## Searching crystals of space group R3 for a desired band gap

The question here is which of 14 crystals of space group R3 has a band gap of 3.841 eV to within 0.200 eV. We calculate the band gap candidate by candidate with HSE06, using VASP. The geometries used throughout were relaxed beforehand with PBEsol, a different method from the one used for the properties. We start from the mean atomic mass, known in advance for all candidates:

```
candidate      mean atomic mass (u)
PbSb2O6                       60.75
NaTiSnBiO6                    49.45
CaMgSiCO6                     20.05
Na2ZrMoO6                     32.91
Lu4ScAl2GaO12                 53.03
Li7BiO6                       25.25
MgTiSb2S6                     50.81
Cr2InCuSe6                    75.62
Ti2GaCuO6                     32.50
ScGa2InO6                     39.52
LaYSc2O6                      41.37
TiFe2PbO6                     46.28
Mg2TiSnO6                     31.12
ScIn3O6                       48.54
```

We are guided by earlier results for crystals of space group R3, in which a higher mean atomic mass mostly came with a smaller band gap.

Calculating PbSb2O6 first, we find a band gap of 2.000 eV. Being below the target, this calls for a candidate with a lower mean atomic mass. TiFe2PbO6, at 46.28 u, gives 2.585 eV. Since the value is too low, the next candidate should have a lower mean atomic mass. We chose Ti2GaCuO6, with 32.50 u, and found 2.108 eV. The result for Ti2GaCuO6 moved away from the target, against the rule of thumb, so the mean atomic mass is not all that matters here. We continue the search. Since the value is too low, the next candidate should have a lower mean atomic mass. We chose CaMgSiCO6, with 20.05 u, and found 6.054 eV. A straight line through the last two results puts the target at a mean atomic mass of about 27.03 u. Of the candidates left, Li7BiO6 comes nearest, with 25.25 u, and it gives 3.673 eV. This meets the target of 3.841 eV within the tolerance, so the search ends with this crystal.